The question is which biaxial strain in the (001) plane brings the density of NbO2 (I4_1/amd) to 5.89 g/cm³, within 0.01 g/cm³. Each run uses PBE in Quantum ESPRESSO 7.5. Only the settings -1.5, -1, -0.5 and 0 % are available for runs.

Starting at 0 % gives 5.74 g/cm³.

It is known that stretching a crystal usually lowers its density. With the current value too low, the next setting is -1 %, giving 5.84 g/cm³.

On a straight line through the last two points, the target lies at about -1.50 %. A run at the nearest setting, -1.5 %, gives 5.89 g/cm³.

The result lies within tolerance, and the search is complete after three runs.

Table of runs, in order of execution:

| strain (%) | density (g/cm³) |
|---|---|
| 0 | 5.74 |
| -1 | 5.84 |
| -1.5 | 5.89 |